Here's a search for the strain along [100] under uniaxial stress at which LiBeAs (P4/nmm) has a transverse strain of −0.116 % (tolerance 0.020 %). All runs are LDA, done in GPAW 26.7.0. We can only run at -2, -1, +1 and +2 %, which means the closest match among those is the best we can report.

First run: −2 %, giving 0.238 %. The current value is too high, and a crystal that is stretched in one direction usually shrinks across it. That makes +1 % the sensible next step. It gave −0.117 %. This one is inside the tolerance, which ends the search. Interpolated between the runs, the setting for exactly −0.116 % is about +0.99 %.